The aim is a lattice parameter a of 7.6790 Å for MgZnCd2Te4 (Pm), within 0.0100 Å, and the pressure needed for it is determined by calculation (r2SCAN, VASP 6.6.1). Calculations can be carried out only at the following settings: 0, 1.5, 3, 4.5 and 6 GPa.

A first run was made at 0 GPa, giving 7.8659 Å. The value obtained so far is too high. Since pressure usually shortens the lattice parameters, the next run is made with 3 GPa, which gives 7.7039 Å. Since the last step moved in the right direction but fell short, a run further on, at 4.5 GPa, was made and gave 7.6357 Å. Between the neighbouring settings 3 GPa and 4.5 GPa, the results pass the target of 7.6790 Å, yet neither is within the tolerance. It is estimated by linear interpolation that the target is reached at about 3.5 GPa. The closest value obtained is 7.7039 Å, with 3 GPa.